A target longitudinal speed of sound among crystals of three elements

The question is which of 13 crystals of three elements reaches a longitudinal speed of sound of 4.86 km/s, to within 0.20 km/s. Each candidate is calculated in turn using SevenNet-l3i5 in SevenNet. Values of mean nearest-neighbour distance from earlier calculations are collected for all candidates in the following table.

\begin{tabular}{lrr}
\hline
candidate & structure & mean nearest-neighbour distance (Å) \\
\hline
ReMoO6 & P4/mmm & 1.90 \\
Hf4TiN5 & R-3m & 2.24 \\
Hg4SeS3 & P3m1 & 2.62 \\
K3S2O & P3 & 2.27 \\
Zn4SeS3 & P3m1 & 2.38 \\
CrMoN2 & Cc & 2.06 \\
Ga3InSb4 & P-43m & 2.71 \\
CaMnTe2 & C2/m & 3.03 \\
Ga2Pd3Sn2 & Cm & 2.63 \\
SrTiO3 & cubic perovskite & 2.14 \\
Ag2Sb8O21 & C2/m & 2.04 \\
MgGeAs2 & Pna2\_1 & 2.50 \\
ZrHfO4 & P2\_1/m & 2.07 \\
\hline
\end{tabular}

For crystals of three elements, earlier results show that a larger mean nearest-neighbour distance mostly goes with a lower longitudinal speed of sound, and the choice of candidates followed this trend.

We start with Ga3InSb4, which gives a longitudinal speed of sound of 3.09 km/s. The result is below the target, so we choose a crystal with a smaller mean nearest-neighbour distance, namely Zn4SeS3 (2.38 Å). It gives 4.85 km/s. This crystal meets the target within the tolerance, which ended the search after two runs.